**Adjustment of pressure to obtain a given density in Ga2TeS (P4/mmm)**

The search described here concerns the pressure at which the density of Ga2TeS (P4/mmm) attains 5.714 g/cm³, allowing a deviation of 0.020 g/cm³. It relies on calculations with PET-OMat-S, run in UPET 0.3.1. For this purpose, computations are limited to the values 0, 1, 2 and 4 GPa.

At 0 GPa, the first run produces a value of 5.500 g/cm³.

The result so far is too low. The relation that pressure raises the density determines the side on which the search continues, and the calculation at 1 GPa yields 5.614 g/cm³.

Drawing a straight line through the two most recent runs gives an estimate of about 1.9 GPa. Of the available settings, 2 GPa lies nearest, and the run there gives 5.702 g/cm³.

This agrees with the target within the tolerance, so no further calculation is required.